Which biaxial strain in the (0001) plane gives HfSe2 (CdI2 type) an in-plane stress of 1.0 GPa within 0.2 GPa? Runs with CHGNet 0.3.0+D3(BJ) in the chgnet package answer this. Only the settings -3, -1.5, +1.5 and +3 % are available for runs.

The first run, at −3 %, gives −1.8 GPa.

Current value: too low. Because more stretching needs more tensile stress, the search moves to −1.5 % and obtains −0.9 GPa.

By a straight line through the last two runs, the target lies at about +1.7 %. Run at +1.5 %, the nearest available: 1.0 GPa.

That matches 1.0 GPa within tolerance, and the search stops here, after three runs.